Setting the band gap of Si (P6_3/mmc) by varying the thickness of a hydrogen-capped film with (10-11) faces

The target is a band gap of 1.312 eV for Si (P6_3/mmc), with a tolerance of 0.060 eV. The setting to be varied is the thickness of a hydrogen-capped film with (10-11) faces. All runs use HSE06 in the unnamed plane-wave code. Calculations are available only at the following settings: 4.4, 7.3, 10.3 and 13.2 Å.

At 7.3 Å, the starting point, the value is 1.698 eV.
The value is above the target. The direction to move is not yet known, so we try 13.2 Å. The result is 1.292 eV.
This lies within the tolerance of the target, so the search ends.